**Choosing the strain along [001] under uniaxial stress that gives Ba3ZrTi2O9 (P4mm) a target mean nearest-neighbour distance**

For Ba3ZrTi2O9 (P4mm), we look for the strain along [001] under uniaxial stress at which the mean nearest-neighbour distance comes to 2.1663 Å, allowing a deviation of 0.0006 Å. Each run uses r2SCAN in VASP 6.6.1. Calculations are available only at the following settings: -1, -0.5, 0, +0.5 and +1 %.

A first calculation at −0.5 % returns 2.1624 Å.

So far the value is below the target. A second point at +0.5 % gives 2.1577 Å.

A straight line through the last two runs reaches the target at about −1.33 %. The nearest available setting is −1 %, which gives 2.1667 Å.

This is within the tolerance, so the search ends.

For reference, all runs from this exercise are collected here in the order they were carried out.

| strain (%) | mean nearest-neighbour distance (Å) |
|---|---|
| −0.5 | 2.1624 |
| 0.5 | 2.1577 |
| −1 | 2.1667 |